**Finding the pressure that gives NbPt3Se2S6 (P2/m) a chosen lattice parameter a**

The aim here is to find the pressure at which the lattice parameter a of NbPt3Se2S6 (P2/m) comes to 4.871 Å, within 0.010 Å. Each step is a PBE+D3(BJ) calculation run in GPAW. Since calculations could be done at 0, 2, 4, 6 and 8 GPa only, the question must be answered among these values.

At 0 GPa, the starting point, the result is 5.165 Å. The value so far is too high. Since pressure usually shortens the lattice parameters, the next setting to try is 4 GPa, which gives 4.926 Å.

The last step went the right way but not far enough, so we move on to 6 GPa. It gives 4.869 Å. The result is therefore acceptable and no further runs are needed.